Adjusting share of Ti replaced by Hf to reach a set density for TiTe (WC type)

The density of TiTe (WC type) is to be brought to 10.249 g/cm³ (tolerance 0.200 g/cm³) by varying the share of Ti replaced by Hf. Each run uses HSE06 in the unnamed plane-wave code. Runs can be set up at 0, 33.3, 50, 83.3 and 100 %. Intermediate settings are not possible.

Run 1, at 0 %, gives 7.058 g/cm³. The starting setting was the end of the available range, and its value was too low. The search can move in one direction only. Next: 50 %, giving 9.037 g/cm³.

A linear estimate gives about 81 %. Run at 83.3 %, nearest possible: 10.329 g/cm³. The target was 10.249 g/cm³, and this result is within tolerance. Done.